Goal: an ionisation energy of 4.16 eV (within 0.02 eV) for SiGe (Pmma), to be reached by adjusting the thickness of a hydrogen-capped film with (100) faces. All runs used PBE in CP2K. The runs were limited to 4, 7.9, 11.9 and 15.8 Å. No other settings were possible.

First run at 4 Å: 4.78 eV. The result of the first run, made at an end of the range of settings, was too high. That left only the settings on one side. 11.9 Å was tried next and gave 4.21 eV. The last step went the right way but not far enough, so the next run was at 15.8 Å, further on. It gave 4.17 eV. That met the target within the tolerance. The search was closed after three runs.